This section determines, by PBE calculations in VASP 6.6.1, the share of Si replaced by Ge for which the lattice parameter a of Si (diamond) is 5.7117 Å, within 0.0100 Å. Runs are restricted to the settings 0, 37.5, 50, 87.5 and 100 %.

The first run, at 50 %, gives 5.5962 Å. The value lies below the target. To establish the direction, a second run is made at 37.5 %, with the result 5.5627 Å.

The straight line through the two most recent points crosses the target at about 93 %. A run at 87.5 %, the nearest available setting, gives 5.7138 Å. This result lies within the tolerance, and the search ended.

A complete list of the runs, in the order in which they were made, is given in the table below.

```
share replaced (%)   a (Å)
50                  5.5962
37.5                5.5627
87.5                5.7138
```